Among 13 crystals that contain silicon, one with a formation energy of −2.2510 eV/atom, within 0.1000 eV/atom, was sought. Candidates were calculated one after another with MACE-MPA-0 in MACE 0.3.16.

The volume per atom of each candidate was known from earlier calculations and is listed below.

```
candidate              volume per atom (Å³)
SiBi12O20 (I23)                      16.500
Li4Mg2SiSn (Cmm2)                    17.635
NbVSi2 (Pmmm)                        14.525
WSiGe (P4mm)                         14.371
Li8SiGeO8 (Amm2)                      9.800
Pt2Si (P-62m)                        14.806
PdPtSiGe (P2_1/m)                    15.783
MgZnSiO4 (I2_12_12_1)                11.798
YTaSiGeO8 (I-4m2)                    11.912
TaNbSiC (P4/mmm)                     13.878
ThHfSi2O8 (I-4m2)                    12.380
LaZn3Si2 (P6/mmm)                    18.225
CoAgSi2As2 (R3m)                     17.120
```

The choice of candidates followed a trend seen in earlier results for crystals that contain silicon: where the volume per atom was larger, the formation energy was mostly higher as well.

For LaZn3Si2, the first candidate, the result was −0.2076 eV/atom. Too high. A smaller volume per atom was sought, and TaNbSiC, at 13.878 Å³, gave 0.0037 eV/atom. With TaNbSiC the result moved away from the target, contrary to the rule of thumb. More than the volume per atom was involved, so the search went on. Since the value exceeded the target, Li8SiGeO8 was chosen for its smaller volume per atom of 9.800 Å³. Its result was −2.2874 eV/atom. This crystal met the target, so the search stopped here.